This part of the data set asks which of 9 crystals that contain bismuth has a band gap of 0.35 eV, within 0.07 eV. The band gap is calculated for one candidate at a time with BLYP in SIESTA. All crystal structures in this set come from an earlier relaxation with PBEsol. The following table shows the mean atomic mass of all candidates, known in advance.

| candidate | structure | mean atomic mass (u) |
|---|---|---|
| LaScAlBiO6 | R3 | 52 |
| Li2NbBiO6 | R-3 | 41 |
| InBiO3 | R32 | 74 |
| LaScFeBiO6 | R3 | 54 |
| NaSn2BiO6 | Cmm2 | 57 |
| Cu3BiTe4 | Fmm2 | 114 |
| Cu6BiSbTe8 | Amm2 | 108 |
| LaScTiBiO6 | R3 | 54 |
| NaPb2BiO6 | P4mm | 74 |

Within crystals that contain bismuth, previous results show an opposite trend between the two properties: as the mean atomic mass increases, the band gap mostly decreases. The next candidate is chosen with this in mind. The first candidate is Cu3BiTe4, and its band gap comes out as 0.00 eV. Too low, so the next choice is Cu6BiSbTe8, whose mean atomic mass is lower (108 u). The result is 0.00 eV. The last result is too low, so a crystal with a lower mean atomic mass is next: NaPb2BiO6, whose mean atomic mass is 74 u. It gives 0.34 eV. This crystal meets the target of 0.35 eV, which ends the search.